**Mean nearest-neighbour distance across crystals of three elements: search for a target value**

This search goes through 15 crystals of three elements, calculating the mean nearest-neighbour distance of each in turn with SevenNet-l3i5+D3(BJ) in SevenNet, until one reaches 1.8942 Å within 0.0400 Å. Each candidate's mean atomic mass is known in advance and listed below.

```
candidate                  mean atomic mass (u)
CaSnO3 (cubic perovskite)                    41
Zr3HfO8 (Immm)                               48
ScInN2 (C2/m)                                47
Mo2Se3S (P2_1/m)                             77
Zn4CdTe5 (R3m)                              101
Sn3CO8 (R3m)                                 41
ScVCl8 (P2)                                  38
ScAlO3 (R3m)                                 24
WMoS4 (P-6m2)                                68
CaZrO3 (I4/mcm)                              36
ZrSi2N4 (Cc)                                 29
MoSeS (P-6m2)                                69
GaIn2Sb3 (Cc)                               111
W2Se3S (P-6m2)                              106
Ba3SrO8 (Immm)                               52
```

Among crystals of three elements, earlier results show that a higher mean atomic mass mostly goes with a larger mean nearest-neighbour distance, and the choice follows this.

The first candidate is Zn4CdTe5, and its mean nearest-neighbour distance comes out as 2.6597 Å. Too high. Turning to a lower mean atomic mass, the next candidate is ZrSi2N4 (29 u), which gives 1.7634 Å. With the value too low, Sn3CO8 is tried next for its higher mean atomic mass of 41 u. Result: 1.6853 Å. Against expectation, Sn3CO8 lands further from the target. Clearly mean atomic mass alone does not decide, and the search continues. Since the result falls short of the target, Ba3SrO8 follows, with a higher mean atomic mass of 52 u, and yields 1.8898 Å. This crystal is the one sought, matching 1.8942 Å. The search ends after four runs.